# A crystal with the chosen density among crystals that contain rhodium

Among 10 crystals that contain rhodium, which one reaches a density of 10.086 g/cm³, to within 0.200 g/cm³? Candidates are calculated one by one with PBEsol in VASP 6.6.1.

For all candidates the mean atomic mass is known in advance:

```json
[
  {"candidate": "Al4Ni2Rh", "structure": "R-3m", "mean atomic mass (u)": 46.89},
  {"candidate": "RhIr3", "structure": "I4/mmm", "mean atomic mass (u)": 169.89},
  {"candidate": "Zr2Rh", "structure": "I4/mcm", "mean atomic mass (u)": 95.12},
  {"candidate": "CaRh2Si2", "structure": "I4/mmm", "mean atomic mass (u)": 60.41},
  {"candidate": "Zn2RhRu", "structure": "Heusler", "mean atomic mass (u)": 83.69},
  {"candidate": "Al3Rh", "structure": "R-3m", "mean atomic mass (u)": 45.96},
  {"candidate": "Al3Ni2Rh", "structure": "C2/m", "mean atomic mass (u)": 50.21},
  {"candidate": "Li4HgRh2Pb", "structure": "R3m", "mean atomic mass (u)": 80.17},
  {"candidate": "HfRhP", "structure": "half-Heusler", "mean atomic mass (u)": 104.12},
  {"candidate": "Cu3AgRh2", "structure": "Pm", "mean atomic mass (u)": 84.05}
]
```

Among crystals that contain rhodium, the mean atomic mass and the density have mostly risen together in earlier results: where the mean atomic mass is higher, the density is usually higher. The search uses this as a guide.

1. The first candidate is Al3Ni2Rh, and its density comes out as 6.779 g/cm³.
2. The value falls short, so I move to Li4HgRh2Pb, where the mean atomic mass is higher (80.17 u). It gives 8.586 g/cm³.
3. A linear estimate from the last two results gives a mean atomic mass of about 105.04 u. The closest remaining candidate is HfRhP (104.12 u). Its result is 10.156 g/cm³.

That matches the target of 10.086 g/cm³, and the search stops after three runs.